### Strain along [11-20] under uniaxial stress as a route to a target density in Li2ZrN2 (P-3m1)

Task: find the strain along [11-20] under uniaxial stress that gives Li2ZrN2 (P-3m1) a density of 4.534 g/cm³, within 0.006 g/cm³. The answer comes from PET-OMat-S+D3(BJ) calculations done in UPET 0.3.1. Only -1.5, 0, +1.5 and +3 % are possible as settings for the runs.

A first run at +1.5 % gives 4.453 g/cm³.

So far the result is too low. It is known that stretching a crystal usually lowers its density. This points to 0 % as the next setting, which gives 4.495 g/cm³.

Drawing a straight line through the last two results puts the target near -1.4 %. The next run is at -1.5 %, the nearest setting available, and gives 4.537 g/cm³.

This is within the tolerance. The search is complete.